**Finding the biaxial strain in the (001) plane that gives CdTe (rock salt) the wanted density of states near the Fermi level**

The question here is what biaxial strain in the (001) plane brings the density of states near the Fermi level of CdTe (rock salt) to 0.419 states/eV per atom, to within 0.005 states/eV per atom. Calculations with PBEsol in GPAW 26.7.0 answer it. For this check, the available settings are -4.5, -3, -1.5 and 0 %, so the answer has to come from one of those.

At -3 % the result is 0.385 states/eV per atom.

That's too low, and one run doesn't show which way to go, so the next is at -1.5 %. It gives 0.420 states/eV per atom. That is within the tolerance, so the search stops here.